Debye temperature across crystals of space group R3m that contain lead and the search for a target value

The question here is which of 11 crystals of space group R3m that contain lead has a Debye temperature of 157.43 K, within 5.00 K. The Debye temperature is calculated with PET-MAD-S 1.6 in UPET 0.3.1, one candidate at a time. Here are the candidates with their mean atomic masses, which are known in advance:

| candidate | mean atomic mass (u) |
|---|---|
| Mg3PbTe2Se2 | 86.66 |
| Cd2SnPb2S5 | 91.82 |
| MgPb3Te2Se2 | 132.38 |
| Ge3SnPb4 | 145.67 |
| Mg3Pb5SeS7 | 88.27 |
| GeSn6Pb9 | 165.61 |
| MgPbAsP | 84.35 |
| SiPb3 | 162.42 |
| MgPbSeS | 85.63 |
| CdPbTeSe | 131.55 |
| SnPb3Te2Se2 | 144.18 |

Among crystals of space group R3m that contain lead, a higher mean atomic mass has mostly gone with a lower Debye temperature in earlier results. That helped decide which candidate to try.

1. The first calculation, for Cd2SnPb2S5, gave 223.16 K.
2. The result lies above the target. The next candidate was MgPb3Te2Se2, with a higher mean atomic mass of 132.38 u, and it gave 179.56 K.
3. From the two latest results, a straight line suggests a mean atomic mass of roughly 152.97 u. Among the remaining candidates, Ge3SnPb4 is closest with 145.67 u. Its result was 156.32 K.

Since that is close enough to 157.43 K, this crystal is the one the search was meant to find, and the search ends after three runs.